At which strain along [010] under uniaxial stress does the mean nearest-neighbour distance of HfTiSi2 (P2_1/m) reach 2.544 Å, within 0.001 Å? This is determined by calculations with PBE in CP2K 2026.2. No settings other than -1, 0, +1 and +2 % were considered in the calculations.

First, a run at 0 % is performed, giving 2.537 Å. The next run used +2 %, which gave 2.553 Å. This setting was chosen on the side indicated by physics, since stretching a crystal usually moves its atoms apart and the preceding value was too low.

A straight line through the last two runs reaches the target at about +0.9 %. The nearest available setting is +1 %, which gives 2.545 Å. This value lies within the tolerance, so the search was concluded after three runs.

The following table lists every run described above, in the order of execution.

```
strain (%)  mean nearest-neighbour distance (Å)
0                                         2.537
2                                         2.553
1                                         2.545
```